The search covers 9 crystals that contain cadmium. Target: a band gap of 2.0 eV, within 0.1 eV. Each candidate is calculated in turn, with GLLB-SC in GPAW. The structures were relaxed beforehand with LDA.

Below, each candidate appears with its known mean atomic mass.

```
candidate	structure	mean atomic mass (u)
ZnCdSe2	P3m1	83.9
CdZnS2	P-4m2	60.5
ZnCd3TeSe2S	Cm	90.0
Cd2TeSe	P3m1	107.8
Zn5CdTeSe3S2	Cm	72.3
Cd2SeS	P3m1	84.0
CdSnO3	R-3	55.8
Cd3HgTe3S	R3m	119.1
BaCdPF	P4/nmm	74.9
```

Earlier results for crystals that contain cadmium show a trend. Those with a higher mean atomic mass mostly have a smaller band gap. This guides the choice. First up: Cd2SeS, with a calculated band gap of 1.7 eV. That is too low. The next candidate has a lower mean atomic mass: BaCdPF, at 74.9 u. It gives 2.0 eV. This crystal fits the requirement. No further candidates are needed.